Among 9 crystals of space group Fm-3m that contain oxygen, the aim is to find one with a band gap of 1.2 eV, within 0.1 eV. The band gap is calculated with WC in FLEUR, one candidate at a time. The atomic positions and cell shapes had been optimised with LDA in advance. For each candidate the mean atomic mass is known in advance, as listed below.

```
candidate,mean atomic mass (u)
La2MnRuO6,52.98
MnZn6O8,38.35
Ba2TaSbO6,67.34
Ba2ZrTiO6,50.97
Ba2TaBiO6,76.06
Zn6SnO8,42.60
Ba2TaAsO6,62.65
La2TiMnO6,47.66
Zn6WO8,46.94
```

The choice among candidates rests on a trend seen earlier for crystals of space group Fm-3m that contain oxygen. There, a larger band gap mostly accompanies a higher mean atomic mass. The calculation begins with Ba2TaSbO6 and yields 1.6 eV. Too high a value calls for a lower mean atomic mass. The candidate Ba2TaAsO6, with 62.65 u, is calculated next and gives 2.2 eV. Contrary to the expected trend, Ba2TaAsO6 takes the value further from the target. This shows that the mean atomic mass is not the only factor. The search continues. Since the result is too high, a candidate with a lower mean atomic mass is chosen. Ba2ZrTiO6 has a mean atomic mass of 50.97 u and gives 2.4 eV. With Ba2ZrTiO6, the value moved away from the target instead of toward it. The mean atomic mass does not account for everything. The search is continued. Since the result is too high, a candidate with a lower mean atomic mass is chosen. MnZn6O8 has a mean atomic mass of 38.35 u and gives 1.3 eV. With this result the sought crystal is found. The search is complete.